Choosing the biaxial strain in the (0001) plane that gives BaO (NiAs type) a target density

Let us find the biaxial strain in the (0001) plane at which BaO (NiAs type) reaches a density of 6.189 g/cm³, to within 0.010 g/cm³. We try settings one at a time, calculating each with SIESTA at the PBE+SOC level. The available settings are limited to -1, -0.5, 0, +0.5 and +1 %.

The first run, at +1 %, gives 5.987 g/cm³. So far the result is too low. Here it helps that stretching a crystal usually lowers its density. Following that, we move to +0.5 %, which gives 6.035 g/cm³.

A straight line through the last two runs reaches the target at about -1.10 %. The nearest available setting is -1 %, and it gives 6.184 g/cm³. This is within the tolerance, so the search ends here.